**The band gap of MgPbSe2 (R-3m) as a function of share of Pb replaced by Sn**

We look for the share of Pb replaced by Sn that brings the band gap of MgPbSe2 (R-3m) to 0.800 eV, to within 0.020 eV, calculating with PBE in VASP 6.6.1. Calculations were possible only at 0, 33.3, 66.7 and 100 %.

We start at 66.7 %, which gives 0.546 eV.

That is too low, and one run does not tell us which way to go, so a second run follows at 100 %. It gives 0.421 eV.

Since the result moved away from the target, we try the other side at 33.3 %. The result is 0.656 eV.

That moved in the right direction, though not far enough. The next run is further on, at 0 %, with 0.801 eV.

Since the result now agrees with the target within the tolerance, no further runs are needed.

To hit 0.800 eV exactly, interpolation between the runs suggests about 0.2 %.